Search over pressure for a wanted minimum direct gap of AlN (wurtzite)

Calculations with PBE0 in VASP 6.6.1 determine the pressure that brings the minimum direct gap of AlN (wurtzite) to 6.703 eV within 0.040 eV. Geometries come from a relaxation with PBEsol. Runs are possible only at 0, 5, 10 and 20 GPa.

At 0 GPa the value is 6.284 eV. Since the first run, at an extreme setting, fell short, the remaining candidates all lie on one side. 10 GPa gives 6.706 eV. The search is complete after two runs, as this result lies within tolerance. Exactly 6.703 eV lies at about 9.93 GPa, interpolated between runs.